# Finding the strain along [0001] under uniaxial stress at which AlInCdO4 (R3m) reaches a target mean nearest-neighbour distance

The mean nearest-neighbour distance of AlInCdO4 (R3m) is to be brought to 2.0120 Å, within 0.0010 Å. The required strain along [0001] under uniaxial stress is found by runs with PBE, done in VASP. Calculations can be carried out at -2, -1, 0, +1 and +2 %, and at no other settings.

The first run is made at 0 %. It gives 2.0179 Å. The present value is too high. The side to search is set by a known relation: stretching a crystal usually moves its atoms apart. Accordingly −1 % is used. It yields 2.0118 Å. This lies within the tolerance of the target. The search is finished after two runs. For exactly 2.0120 Å, about −0.97 % would be needed. This is found by interpolation between the runs.